The aim was to find, among 8 crystals of space group P31m, one whose band gap is 1.178 eV to within 0.080 eV. I used WC in SIESTA and calculated one candidate at a time. For the structures I relied on a prior relaxation with PBE.

The table below gives the known mean atomic mass of every candidate.

| candidate | mean atomic mass (u) |
|---|---|
| Ga6P5N | 49 |
| Ga6PN5 | 43 |
| AlGa5N6 | 38 |
| Sc5AlN6 | 28 |
| AlB5N6 | 14 |
| AlIn5N6 | 57 |
| PtBi2 | 204 |
| In6Sb3AsP2 | 99 |

I relied on a trend seen in earlier results for crystals of space group P31m: where the mean atomic mass is higher, the band gap mostly falls.

For the first candidate, AlGa5N6, the band gap is 2.112 eV. Too high, so I looked for a higher mean atomic mass and took AlIn5N6 (57 u). The result is 0.233 eV. A straight line through the last two results puts the target at a mean atomic mass of about 47 u. Of the remaining candidates, Ga6P5N comes nearest, at 49 u. It gives 0.498 eV. The result lies below the target, so the next candidate was Ga6PN5, with a lower mean atomic mass of 43 u. Its result is 1.140 eV. This is the crystal sought, with a value that matches 1.178 eV within the tolerance.